Searching crystals that contain lead for a chosen minimum direct gap

The target is a minimum direct gap of 1.8 eV, with a tolerance of 0.1 eV. There are 9 crystals that contain lead to choose from. We calculate them one at a time, with r2SCAN in GPAW 26.7.0. The structures used here were not relaxed with the same method. They were relaxed beforehand with LDA.

Each candidate has a known mean atomic mass. The following table lists them.

| candidate | structure | mean atomic mass (u) |
|---|---|---|
| SrHf2PbO6 | Amm2 | 75 |
| Ca2ZrPbO6 | P4/mmm | 47 |
| NbPb2BiO6 | Pmm2 | 81 |
| LaNbPb2O6 | Pmm2 | 74 |
| Sr2ZrPbO6 | P4/mmm | 57 |
| PbTe | rock salt | 167 |
| FePb2I6 | Fm-3m | 137 |
| ZrSnPb2O6 | R3m | 72 |
| Ba2ZrPbO6 | P4/mmm | 67 |

We can use earlier results for crystals that contain lead. In these, a higher mean atomic mass usually comes with a smaller minimum direct gap. So the mean atomic mass helps us choose.

1. The first candidate is SrHf2PbO6. Its minimum direct gap comes out as 4.3 eV.
2. The value lies above the target. The next candidate should have a higher mean atomic mass. PbTe has 167 u, and it gives 0.9 eV.
3. A straight line through the last two results puts the target at a mean atomic mass of about 143 u. Of the remaining candidates, FePb2I6 comes nearest (137 u), and it gives 0.2 eV.
4. With FePb2I6, we got further from the target. The rule of thumb did not work here. Other things besides the mean atomic mass matter. The search goes on. With the value too low, a candidate with a lower mean atomic mass follows. NbPb2BiO6, whose mean atomic mass is 81 u, gives 1.8 eV.

Here we have found the crystal we were looking for. No more candidates need checking.